This search looks for the biaxial strain in the (001) plane at which the in-plane stress of Rh (fcc) equals -4.46 GPa, with a tolerance of 0.80 GPa. The calculations are done with PBEsol in the unnamed code. Runs can be performed at -1.6, -0.8, +0.8 and +1.6 % and at no other settings.

Starting at +1.6 %, the calculation returns 7.29 GPa. The current result is too high, and more stretching needs more tensile stress. This points to -0.8 % as the next setting. The run there gives -4.12 GPa. The target was -4.46 GPa. This result is within the tolerance, so no further run is needed.